# Which pressure gives In8As7P (I-42m) the mean nearest-neighbour distance we want

Here's the question. At what pressure does the mean nearest-neighbour distance of In8As7P (I-42m) reach 2.595 Å, within 0.001 Å? We answer it with MACE-MPA-0+D3(BJ) calculations in MACE 0.3.16. Runs are possible at 0, 0.5, 1 and 2 GPa. That's the full list.

The first run is at 0 GPa, and it gives 2.622 Å. Right now we are too high. Here is the physics: pressure usually brings the atoms closer together. That points to 0.5 GPa. The result is 2.615 Å. Draw a straight line through the last two runs. It hits the target at about 1.93 GPa. The nearest setting we can use is 2 GPa. There we get 2.595 Å. That is close enough to 2.595 Å. The search is done after three runs.